The volume per atom of AsI3 (R-3) should come to 35.277 Å³, give or take 0.200 Å³. We vary the pressure and compute the volume per atom with r2SCAN+D3(BJ) in VASP. The available settings are 0, 0.5, 1 and 1.5 GPa. No other settings can be run.

We start at 0 GPa. The result is 38.571 Å³. The current value is too high, and pressure lowers the volume per atom. We therefore try 1 GPa and get 35.302 Å³. That matches 35.277 Å³ within the tolerance, and the search is done.